For Si3Ge (Pm), we vary the biaxial strain in the (001) plane until the mean nearest-neighbour distance matches 2.3371 Å to within 0.0030 Å, calculated with PBE in GPAW 26.7.0. Only the settings -4.5, -3, -1.5 and 0 % are admissible for the calculations.

The first run, at 0 %, gives 2.3838 Å. −3 % is chosen next because the value is too high and stretching a crystal usually moves its atoms apart. This run gives 2.3390 Å. This lies within the tolerance, and the search ends after two runs.